# Search over shear strain between [1-100] and [11-20] for the mean nearest-neighbour distance of Ta2NbWC4 (R3m)

Which shear strain between [1-100] and [11-20] brings the mean nearest-neighbour distance of Ta2NbWC4 (R3m) to 2.1813 Å, within 0.0010 Å? PBEsol calculations in VASP are made at several settings to find out. The available settings are limited to 0, +1.5, +3 and +4.5 %.

Starting at 0 % gives a value of 2.2004 Å.

The starting setting lay at the limit of the range, and its value exceeded the target. All remaining candidates lay on one side of it. +3 % was tried next and gave 2.1818 Å. This lies within the tolerance of the target, so the search ends.